# Finding the strain along [010] under uniaxial stress that gives Ba2CuO3 (Immm) a set density

The task was to find the strain along [010] under uniaxial stress that brought the density of Ba2CuO3 (Immm) to 6.32 g/cm³, within 0.01 g/cm³. Calculations were done with r2SCAN in VASP. The search was limited to the settings for which runs were possible, namely -2.4, -1.2, 0, +1.2 and +2.4 %.

The search began at 0 %, with a result of 6.28 g/cm³. The result so far was too low. It is known that stretching a crystal usually lowers its density, so -1.2 % was chosen next and gave 6.31 g/cm³. It was within the tolerance, so the search stopped there.